## Finding the biaxial strain in the (10-10) plane that gives Sb (R-3m) the right density

To settle which biaxial strain in the (10-10) plane yields a density of 6.53 g/cm³ for Sb (R-3m), within 0.01 g/cm³, a series of PBE calculations was run in VASP. Runs are available at -3, -2, -1 and 0 % and at no other settings.

The search begins at 0 %, where the result is 6.37 g/cm³.

It is known that stretching a crystal usually lowers its density. Since the value found so far is too low, the search shifts accordingly to -2 %, where the result is 6.53 g/cm³. The result sits close enough to the target to count as a hit, and the search finishes after two runs.